## Target uniaxial stress of Ag (hcp) via control of strain along [0001] under uniaxial stress

This search determines the strain along [0001] under uniaxial stress that brings the uniaxial stress of Ag (hcp) to −1.4 GPa, within 0.1 GPa. Calculations use EAM and are performed in LAMMPS 22 Jul 2025. Runs are available only at the following settings: -1, -0.5, +0.5 and +1 %.

Starting at +1 %, the result is 1.4 GPa. Because more stretching needs more tensile stress, and the value obtained so far is too high, the search moves to −0.5 %. This run gives −0.7 GPa. The last two results, joined by a straight line, put the target near −1.00 %. The run is made at −1 %, the closest available setting, and gives −1.4 GPa. The result agrees with the target of −1.4 GPa within the tolerance. The search is complete after three runs.